Searching crystals that contain molybdenum for a chosen mean nearest-neighbour distance

We searched 10 crystals that contain molybdenum for one with a mean nearest-neighbour distance of 2.699 Å, within 0.020 Å, computing the mean nearest-neighbour distance of each candidate in turn with LDA in SIESTA 5.4.2. Below, each candidate is shown with its known mean atomic mass.

| candidate | mean atomic mass (u) |
|---|---|
| WMoTe2Se2 (P3m1) | 115 |
| WMo5 (P4/mmm) | 111 |
| TaMoS4 (Pmmn) | 68 |
| Ir2WMoO10 (Cm) | 59 |
| ReMo3Te3S5 (Pm) | 85 |
| Ti2Nb2MoC5 (R-3m) | 44 |
| ZrMoN2 (P-6m2) | 54 |
| NbW2MoSe8 (Pmm2) | 99 |
| ReMoTe4 (Cm) | 132 |
| WMo3Te7S (Pm) | 116 |

For crystals that contain molybdenum, earlier results show a larger mean nearest-neighbour distance mostly where the mean atomic mass is higher, so this trend guides the search. Starting with TaMoS4, we obtain 2.406 Å. The value is below the target, and the next candidate therefore has a higher mean atomic mass. For NbW2MoSe8, with 99 u, the result is 2.539 Å. Since the result is too low, we chose WMo3Te7S, whose mean atomic mass is higher at 116 u, and obtained 2.670 Å. As this falls short of the target, we moved to ReMoTe4, a crystal with a higher mean atomic mass (132 u), which gives 2.693 Å. ReMoTe4 meets the target with 2.693 Å, after four runs in total.